Finding the biaxial strain in the (001) plane that gives ZnSe (P4/nmm) a chosen minimum optical phonon frequency

Calculations with r2SCAN+D3(BJ), run in the unnamed plane-wave code, can tell us at which biaxial strain in the (001) plane the minimum optical phonon frequency of ZnSe (P4/nmm) comes to 84.9 cm⁻¹, within a tolerance of 0.5 cm⁻¹. Only the following settings can be computed: -3, -1.5, 0, +1.5 and +3 %.

Starting at +1.5 %, the calculation returns 83.5 cm⁻¹. That is too low, and a single run does not show which way to move, so a second run is made at +3 %. It gives 81.8 cm⁻¹. Following a straight line through the latest two runs leads to roughly +0.3 %. At 0 %, the closest setting, the value is 85.8 cm⁻¹. The search ends without a match. Between 0 % and +1.5 %, which sit next to each other among the available settings, the result passes through 84.9 cm⁻¹, but neither run lands close enough. Of the two, 0 % comes nearest, at 85.8 cm⁻¹. Interpolating in a straight line suggests the target would be reached at about +0.6 %.